Calculations with PBEsol in VASP serve to find the biaxial strain in the (0001) plane at which the lattice thermal conductivity at 300 K of La2O3 (P-3m1) equals 5.13 W/(m K) within 0.09 W/(m K). Runs could be performed at -2.4, -1.2, 0 and +1.2 % and at no other settings.

Starting at -1.2 %, the result is 4.63 W/(m K). The value is too low, but one run cannot show the direction. A second run at 0 % gives 4.05 W/(m K). Drawn through the last two runs, a straight line meets the target at about -2.2 %. The next run is at -2.4 %, the nearest setting, and gives 5.18 W/(m K). This is close enough to the target, and three runs suffice.